Here we search 10 crystals that contain lead for an elastic constant C12 of 32 GPa. The tolerance is 3 GPa. We calculate one candidate after the other with PET-OMat-S in UPET 0.3.1. First, the volume per atom of every candidate. Earlier calculations give these values:

\begin{tabular}{lrr}
\hline
candidate & structure & volume per atom (Å³) \\
\hline
CdPb2Te2Se & P-3m1 & 31.307 \\
Sn2PbSe2S & P-3m1 & 27.510 \\
InPb3 & Fm-3m & 30.991 \\
Si2GeSn2Pb & P3m1 & 29.738 \\
Cs2MgPbBr6 & P4/mmm & 38.281 \\
HgPb2Te2Se & I4/mmm & 32.730 \\
HfPbO3 & cubic perovskite & 14.325 \\
BaMnPb2 & I4/mmm & 33.817 \\
NbPbO3 & cubic perovskite & 13.880 \\
Si7Pb3 & I-4m2 & 25.832 \\
\hline
\end{tabular}

Earlier results for crystals that contain lead show that those with a larger volume per atom mostly have a lower elastic constant C12. We use this to guide the choice. We start with Si2GeSn2Pb. The result is 27 GPa. The result is too low. We move to a smaller volume per atom and take Sn2PbSe2S (27.510 Å³). It gives 28 GPa. That is too low. So next we pick a crystal with a smaller volume per atom: Si7Pb3, at 25.832 Å³. It gives 31 GPa. The search is over after three runs: this crystal is the one we were looking for.